Goal: find among 13 crystals that contain caesium one with a band gap of 2.16 eV within 0.10 eV. Candidates are calculated one after another using PBE in GPAW. Known formation energies from earlier calculations, listed by candidate:

```
candidate	structure	formation energy (eV/atom)
Cs2TlBiCl6	Fm-3m	-1.493
CsTlSnF6	P3m1	-2.510
Cs2InAgBr6	Fm-3m	-1.255
Cs2Zn3SeN2	P6/mmm	-0.146
Cs3KAg2As2	Pm	-0.369
Cs2Ga2TeS3	P1	-0.987
CsRbI2	R-3m	-1.656
CsAlBrF2	Imm2	-2.371
CsY2AsC	P4mm	-0.379
CsRbAu2	Heusler	-0.305
Cs2PtI6	Fm-3m	-0.970
CsKCr4As4	C2/m	-0.195
CsRbSnBr2Cl4	I-4m2	-1.485
```

Earlier results for crystals that contain caesium show a trend. Those with a higher formation energy mostly have a smaller band gap. This guides the choice of the next candidate.

The first candidate is Cs2PtI6. Its band gap comes out as 0.62 eV.

The result is below the target. Cs2TlBiCl6 has a lower formation energy (-1.493 eV/atom) and is tried next. It gives 2.16 eV.

The target was 2.16 eV. This crystal meets it. No further candidates are needed.